## Finding the strain along [100] under uniaxial stress at which GaAlAs2 (Cm) reaches a target uniaxial stress

Calculations with MACE-MPA-0+D3(BJ) in MACE 0.3.16 are used to find the strain along [100] under uniaxial stress at which the uniaxial stress of GaAlAs2 (Cm) equals -1.0 GPa to within 0.2 GPa. Only the settings -1.6, -0.8, +0.8 and +1.6 % were available for the runs.

First, -1.6 % is tried, giving -1.9 GPa. It is known that more stretching needs more tensile stress. With the present value too low, the next run therefore uses +0.8 %, which yields 0.9 GPa. From a straight line through the last two points, about -0.83 % should reach the target. Running at the nearest setting, -0.8 %, gives -0.9 GPa. This is within the tolerance, so the search ends here.